This entry determines the pressure at which the volume per atom of AlBAs2 (P-4m2) reaches 18.341 Å³, within 0.080 Å³, using PET-OMat-S calculations in UPET. Calculations are available only at the following settings: 0, 2, 4 and 6 GPa.

A first calculation at 2 GPa returns 18.187 Å³. The value so far is too low. Since pressure lowers the volume per atom, the next setting is 0 GPa, on the side this points to. It gives 18.577 Å³. Between 0 GPa and 2 GPa, which are neighbours among the available settings, the result passes through 18.341 Å³, yet neither run lands within the tolerance. The search ends with 2 GPa as the closest, at 18.187 Å³. Interpolating linearly gives about 1.2 GPa.